## Target ionisation energy within films with (11-20) faces

Among 10 films with (11-20) faces, one with an ionisation energy of 5.931 eV is sought. The tolerance is 0.070 eV. Calculations run one by one with GPAW and HSE06@PBE. Relaxation of the structures was done separately, with PBEsol. Earlier calculations provide the band gap for all candidates. The table gives them.

```
candidate       crystal structure    film  band gap (eV)
LiNbO3(11-20)                 R-3   5.2 Å          5.654
Ca2IN(11-20)                 R-3m   7.5 Å          2.263
MgTe(11-20)              wurtzite   6.8 Å          3.463
GaP(11-20)               wurtzite  11.5 Å          2.170
Ag2IBr(11-20)                 R3m   6.7 Å          2.988
BaCaS2(11-20)                R-3m   4.2 Å          3.624
Mg3P2(11-20)                P-3m1  10.3 Å          1.510
ZnCdSe2(11-20)               P3m1   4.1 Å          3.302
AlIn2P3(11-20)               P3m1   8.1 Å          2.057
AlInAsP(11-20)                R3m   8.2 Å          1.934
```

Earlier results for films with (11-20) faces show a trend. Those with a larger band gap mostly have a higher ionisation energy. This guides the choice of candidate.

1. Candidate one is LiNbO3(11-20). The calculated value is 8.299 eV.
2. This is above the target. The next candidate should have a smaller band gap. The choice is ZnCdSe2(11-20) (3.302 eV), which gives 6.619 eV.
3. The linear estimate from the last two results is a band gap of roughly 2.339 eV. Ca2IN(11-20), with 2.263 eV, is the closest of those left, and its result is 4.112 eV.
4. If the last two results are joined by a straight line, the target corresponds to a band gap of roughly 3.017 eV. Among those not yet calculated, Ag2IBr(11-20) (2.988 eV) is nearest, and the result is 6.570 eV.

No match was found. For the wanted crystal, the band gap should lie between 2.263 eV and 2.988 eV. This follows from the results so far and from the rule that guided the search. No candidate left untried falls between these values. The result nearest to this range was that of Ag2IBr(11-20), at 6.570 eV.